At which strain along [100] under uniaxial stress does the uniaxial stress of CdGe2SnO7 (C2) come to -1.56 GPa, within a tolerance of 0.30 GPa? To answer this, a series of r2SCAN calculations was run in VASP 6.6.1. Calculations are available only at -2, -1, +1 and +2 %, so the answer can be given only in terms of these settings.

A first calculation at +1 % gives a value of 1.44 GPa. The present value is too high. Given that more stretching needs more tensile stress, the appropriate step is towards -2 %, and the run at that setting returned -2.88 GPa. A straight line through the last two runs reaches the target at about -1.1 %. The nearest available setting is -1 %, which gives -1.39 GPa. No further calculation is required, as this result already lies within the tolerance.